Biaxial strain in the (001) plane and the density of Ru2Bi2O7 (Fd-3m)

Target: a density of 9.173 g/cm³ ± 0.010 g/cm³ for Ru2Bi2O7 (Fd-3m). Setting varied: biaxial strain in the (001) plane. Method: LDA in VASP 6.6.1. Runs are available only at -1, -0.5, 0, +0.5 and +1 %.

The first run, at 0 %, gives 9.228 g/cm³. Because stretching a crystal usually lowers its density, a value that is too high calls for a move toward +0.5 %. That run gives 9.171 g/cm³. This is within the tolerance, and the search ends. Between the runs, the interpolated setting for exactly 9.173 g/cm³ is about +0.482 %.